# Which of the crystals of space group Ia-3 has the required volume per atom?

Among 8 crystals of space group Ia-3, which one has a volume per atom equal to 22.076 Å³, to within 0.400 Å³? We answer this by calculating the volume per atom of candidates in turn, using SevenNet-0 in SevenNet. The table lists the candidates together with their mean atomic masses, which are already known.

```
candidate  mean atomic mass (u)
Al2O3                     20.39
Y2O3                      45.16
Ge                        72.63
Mn2O3                     31.57
In2O3                     55.53
Sn                       118.71
Sc2O3                     27.58
V2O3                      29.98
```

Earlier results for crystals of space group Ia-3 show that those with a higher mean atomic mass mostly have a larger volume per atom. We use this to guide the choice. For the first candidate, V2O3, we obtain a volume per atom of 11.015 Å³. To bring the value up, we move to Ge, whose mean atomic mass of 72.63 u is higher. Its result is 21.872 Å³. That matches the target of 22.076 Å³, so this crystal is the one sought.